We require the strain along [100] under uniaxial stress that brings the uniaxial stress of Ti2V2Si3Ge (Pm) to −6.6 GPa (tolerance 0.6 GPa). Runs were made with VASP 6.6.1 at the PBE level. Runs are limited to -2.4, -1.2, +1.2 and +2.4 %, and no intermediate settings are available.

Starting at −1.2 %, the value obtained is −3.1 GPa. It is known that more stretching needs more tensile stress. As the present value is too high, the next run uses −2.4 %, which returns −6.5 GPa. That is close enough to the target, and the search stops at this point.